The task is to find the number of layers at which the band gap of MoS2 (P6_3/mmc) reaches 0.86 eV, within 0.04 eV. LDA calculations in VASP 6.6.1 provide the answer. The setup permits calculations at 1, 2, 3 and 4 layers and at no other settings.

A first calculation at 3 layers returns 0.96 eV. Too high. Since one point does not fix the direction, a second run at 2 layers follows and yields 1.19 eV.

That moves away from the target, so we switch to 4 layers on the other side and get 0.87 eV. That result meets the tolerance, and the search ends after three runs.